### The pressure that gives ZrC (rock salt) a chosen maximum zone-centre phonon frequency without LO shift

At what pressure does ZrC (rock salt) have a maximum zone-centre phonon frequency without LO shift of 444.7 cm⁻¹, within 3.0 cm⁻¹? PBE runs in CP2K 2026.2 are used to find out. The available settings are 0, 4, 8, 12 and 16 GPa, and nothing in between can be run.

At 4 GPa, the first result is 432.2 cm⁻¹. Too low so far. With a single point the direction is unknown, so 12 GPa is tried next, giving 460.2 cm⁻¹. A straight line through the last two runs reaches the target near 7.6 GPa. The nearest available setting is 8 GPa, which gives 446.7 cm⁻¹. Here the search ends, since the result is within the tolerance.